### Selecting among crystals of four elements by their effective electron masses

Which of 10 crystals of four elements reaches an effective electron mass of 0.416 mₑ within 0.009 mₑ? I address this with WC calculations in FLEUR MaX-R8.1, one candidate after another. The geometries come from an earlier relaxation with PBE, not from the method used for the properties.

From earlier calculations, I have the following values of band gap for the candidates.

```
candidate  structure  band gap (eV)
Cs2Ga2SO3       R-3m           1.78
Li2TaNbO6        R-3           2.78
CsRbCd2F6      Fm-3m           3.06
LiLaSn2O6      Fm-3m           1.30
MgGa4CdO8      F-43m           2.07
YScIn2N4        Pmm2           1.25
YBiTeO2         I4mm           0.67
ZnPbTeSe        P3m1           0.67
Y2ScInN4        R-3m           0.80
BaCd2AsP        P4mm           0.30
```

Earlier results for crystals of four elements show that those with a larger band gap mostly have a larger effective electron mass. I use this trend to guide the choice of the next candidate.

I begin with BaCd2AsP and find an effective electron mass of 0.207 mₑ.

Too low. A crystal with a larger band gap comes next, namely Cs2Ga2SO3 at 1.78 eV, which gives 0.217 mₑ.

Since the value is too low, the next candidate should have a larger band gap. I take CsRbCd2F6 (3.06 eV), which yields 0.415 mₑ.

The value agrees with 0.416 mₑ within the tolerance, so this crystal is the answer to the search.